This search looks among 12 crystals that contain strontium for a mean nearest-neighbour distance of 4.0259 Å within 0.0500 Å. Each candidate is calculated in turn with PBE in VASP 6.6.1.

The table gives the known mean atomic mass of every candidate.

\begin{tabular}{lrr}
\hline
candidate & structure & mean atomic mass (u) \\
\hline
Sr2MnCrO6 & P4/mmm & 37.8 \\
SrCoCO2 & P4/mmm & 38.1 \\
SrMg2 & P6\_3/mmc & 45.4 \\
SrMgZnN2 & P2/c & 41.1 \\
Sr2VO4 & I4/mmm & 41.5 \\
SrSm & R-3m & 119.0 \\
Sr7CaHf8O24 & Pm-3m & 61.6 \\
Sr2ZrTiO6 & I4/m & 41.0 \\
Sr3SnSe & P3m1 & 92.1 \\
SrAg2 & cubic Laves & 101.1 \\
SrMnSn2 & I4/mmm & 95.0 \\
BaSrRu2O6 & Fm-3m & 52.3 \\
\hline
\end{tabular}

Guiding the choice is a rule from earlier results for crystals that contain strontium: a higher mean atomic mass mostly comes with a larger mean nearest-neighbour distance.

The first candidate is SrMg2, with a mean nearest-neighbour distance of 3.3512 Å. The value lies below the target. A candidate with a higher mean atomic mass is needed. Sr7CaHf8O24, at 61.6 u, gives 2.2365 Å. That is further from the target than before, so the mean atomic mass of Sr7CaHf8O24 did not predict it well. The search continues. Since the result is too low, SrSm is chosen next for its higher mean atomic mass of 119.0 u, and it gives 4.0245 Å. Being within the tolerance, this crystal concludes the search.